This exercise finds the strain along [001] under uniaxial stress giving GaAs (zinc blende) a band gap of 0.34 eV, within 0.01 eV. All runs are PBEsol calculations in VASP 6.6.1. Only the settings 0, +1.5, +3 and +4.5 % are available for runs.

Starting at +3 % gives 0.25 eV. This is too low, and one run does not show which way to go. A second run at 0 % gives 0.43 eV. From the last two runs, a linear estimate gives roughly +1.5 %. The nearest setting is +1.5 %, with a result of 0.34 eV. The value is close enough to the target, so the search ends after three runs.